**How to pick, from films that contain nitrogen, a crystal with a given band gap**

This search asks which of 12 films that contain nitrogen reaches a band gap of 0.43 eV, with a tolerance of 0.10 eV. The calculations use r2SCAN in VASP 6.6.1 and treat the candidates one by one.

The mean nearest-neighbour distance of each candidate is already known from earlier calculations, and the table below lists it.

```
candidate        crystal structure    film  mean nearest-neighbour distance (Å)
GaN(110)                 rock salt  13.4 Å                                 2.05
InN(110)               zinc blende  14.1 Å                                 2.14
Ga2AsN(100)                 Pmn2_1   5.4 Å                                 2.04
ScAl3N4(11-20)                P3m1   4.8 Å                                 1.86
ZrHf2CN2(110)                 I4mm   9.1 Å                                 2.19
Hf4CN(010)                    Cmmm  15.1 Å                                 2.23
ScTaN2(11-20)             P6_3/mmc   4.6 Å                                 2.02
AlN(10-10)                wurtzite  16.2 Å                                 1.85
GaAlN2(100)                 Pca2_1   8.2 Å                                 1.83
Sc2AlIn2N5(100)               C2/m  18.3 Å                                 2.15
Nb3MoCN2(100)                 I4mm  10.9 Å                                 2.11
Sc3Al2N5(100)                 C2/m  13.2 Å                                 2.03
```

A helpful pattern comes from earlier results for films that contain nitrogen: when the mean nearest-neighbour distance is larger, the band gap is mostly smaller. We use this to decide where to look.

A first calculation for Ga2AsN(100) gives 1.27 eV. The result is too high. Following our rule, we turn to InN(110), which has a larger mean nearest-neighbour distance of 2.14 Å, and obtain 0.44 eV. So this is the crystal we were looking for, with a result close enough to 0.43 eV. The search took two runs.